The target was a mean nearest-neighbour distance of 2.6980 Å for CsF (rock salt), with a tolerance of 0.0200 Å, and the setting to find was the share of Cs replaced by K. All runs used PET-OMAD-S in UPET. The set of settings open to calculation was 0, 25, 50, 75 and 100 %, and nothing else.

The starting point was 25 %, and the run there gave 2.9167 Å.

Too high, and one point was not enough to know the direction. A second run at 50 % gave 2.8392 Å.

From a linear estimate based on the last two runs, the target lay at about 96 %. I used 100 %, the nearest setting available, and got 2.6547 Å.

Since the target fell between the values at 50 % and 100 %, I tried 75 %, which lies in between. That gave 2.7672 Å.

The search ended without a match. 2.6980 Å lay between the results for the neighbouring settings 75 % and 100 %, yet both missed it by more than the tolerance. I reported 100 %, which gave 2.6547 Å, as the closest. Linear interpolation between the two put the target at roughly 90 %.